## Candidates among crystals of three elements for a chosen density

This entry records a search among 12 crystals of three elements for one with a density of 7.63 g/cm³, within 0.30 g/cm³. Candidates are calculated one after another with MACE-MPA-0, using MACE 0.3.16. For each candidate, the mean atomic mass is known in advance:

```
candidate                  mean atomic mass (u)
CoMo2S4 (C2/m)                            54.15
Mg5PbSe6 (P3m1)                           66.88
Pt3RhO8 (P2/m)                            68.01
NaMg14V (P-6m2)                           25.89
ScBiO3 (cubic perovskite)                 60.39
YGaN2 (P4/mmm)                            46.66
BaCdPt (P-6m2)                           148.27
Al2Ni5Cu (I4/mmm)                         51.37
GeTe4C (Cc)                               99.17
NbMo2N3 (P-6)                             54.47
Al2CuPt3 (P4/mmm)                        117.12
Hf5TiN6 (P4/mmm)                          85.36
```

Candidates are picked using a trend seen in earlier results for crystals of three elements, where a higher mean atomic mass mostly goes with a higher density.

1. The search starts with NbMo2N3, which gives 8.16 g/cm³.
2. Since this lies above the target, the next candidate is Al2Ni5Cu, with a lower mean atomic mass of 51.37 u. It gives 7.45 g/cm³.

The search is complete after two runs, as this is the crystal sought.